Question: at which biaxial strain in the (110) plane does the density of LiMg14SbO16 (P4/mmm) reach 3.795 g/cm³, within 0.009 g/cm³? I answer it with PBEsol calculations in VASP 6.6.1. The settings available to me are -1.5, -0.75, 0, +0.75 and +1.5 %, and no others.

At -1.5 % the first run gives 3.930 g/cm³. The value so far is too high. Since stretching a crystal usually lowers its density, I moved to -0.75 %, which gives 3.887 g/cm³. The linear estimate from the last two runs is about +0.85 %. Nearest setting available: +0.75 %. Result: 3.801 g/cm³. The result matches the target of 3.795 g/cm³ closely enough, so I end the search.

All runs described above are listed below in the order I made them.

```
strain (%),density (g/cm³)
-1.5,3.930
-0.75,3.887
0.75,3.801
```